# Finding the biaxial strain in the (0001) plane that gives TaNb2N3 (R32) the wanted density

At which biaxial strain in the (0001) plane does the density of TaNb2N3 (R32) come to 10.76 g/cm³, within 0.03 g/cm³? We answer this with calculations using PET-MAD-S 1.6 in UPET 0.3.1. Only the settings -3, -2, -1 and 0 % were available for the calculations.

At −1 %, the first calculation gives 10.58 g/cm³. The value so far is too low. Since stretching a crystal usually lowers its density, the next setting should lie on the side that corrects this, so we try −3 %, which gives 10.94 g/cm³. The straight line through the last two points meets the target at roughly −2.0 %. At −2 %, the closest available setting, the result is 10.76 g/cm³. The result is within the tolerance, so the search is complete after three runs in total.